The target is a longitudinal speed of sound of 3.2 km/s, with a tolerance of 0.2 km/s. The candidates are 12 crystals of space group Immm. The longitudinal speed of sound comes from PET-MAD-S 1.6 calculations in UPET, one crystal at a time.

The table lists the volume per atom of each candidate, taken from earlier calculations.

```
candidate  volume per atom (Å³)
ZrTi4N5                  10.117
Sn3Se2S                  26.529
MgTiB4                    8.956
Pb3Se2S                  28.629
YSc4N5                   11.973
Ti4VN5                    9.354
AlMo3                    15.468
Al2Pb                    21.737
TiV2C3                    9.312
Ti3V2N5                   9.172
Y3SeS2                   22.042
VPd2                     14.090
```

For crystals of space group Immm, the longitudinal speed of sound mostly falls as the volume per atom rises. Earlier results show this. The choice of the next candidate follows it.

Starting with Y3SeS2 gives 5.1 km/s. The result is above the target. The next candidate should have a larger volume per atom. Sn3Se2S, at 26.529 Å³, gives 3.6 km/s. A straight line through the last two results puts the target at a volume per atom of about 27.726 Å³. Of the candidates left, Pb3Se2S comes nearest, with 28.629 Å³. It gives 3.2 km/s. This crystal is the one sought. The search ends.